**Defect formation energy across tin vacancies**

Which of 14 tin vacancies has a defect formation energy of 8.6 eV, within 0.3 eV? Candidates are calculated one at a time with PBE in VASP 6.6.1.

Earlier calculations already give the outward shift of the neighbours of every candidate, listed below.

| candidate | crystal structure | defect | mean outward shift of neighbours (Å) |
|---|---|---|---|
| Si3Sn | P-6m2 | Sn vacancy, cell of 31 atoms | -0.82 |
| Zn2SnO4 | spinel | Sn vacancy, cell of 27 atoms | 0.24 |
| ZrGeSn2O8 | I-4 | Sn vacancy (4-fold site), cell of 23 atoms | 0.10 |
| Si4SnC5 | R3m | Sn vacancy, cell of 39 atoms | -0.02 |
| SiGe2Sn | R3m | Sn vacancy, cell of 27 atoms | -0.48 |
| Pt2SnTe6 | P-3m1 | Sn vacancy, cell of 35 atoms | -0.16 |
| In2Ag4SnSb | Pmm2 | Sn vacancy, cell of 31 atoms | -0.35 |
| Cu2ZnSnS4 | I-4 | Sn vacancy, cell of 31 atoms | -0.04 |
| Si2Sn | Imm2 | Sn vacancy, cell of 29 atoms | -0.39 |
| Si2SnC3 | P3m1 | Sn vacancy, cell of 23 atoms | 0.04 |
| BaSnO3 | cubic perovskite | Sn vacancy, cell of 39 atoms | 0.12 |
| Sn3N4 | P6_3/m | Sn vacancy, cell of 27 atoms | 0.12 |
| Si5Sn | P2/m | Sn vacancy, cell of 23 atoms | -0.54 |
| MgSnN2 | P-6m2 | Sn vacancy, cell of 31 atoms | 0.11 |

For tin vacancies, past results show a larger outward shift of the neighbours usually together with a higher defect formation energy. Candidates are picked accordingly. First candidate: the Sn vacancy in Si4SnC5, with a defect formation energy of 3.7 eV. The result lies below the target, so the search moves to a larger outward shift of the neighbours. The Sn vacancy in Zn2SnO4, at 0.24 Å, gives 8.3 eV. This is the crystal we were looking for, so the search stops here.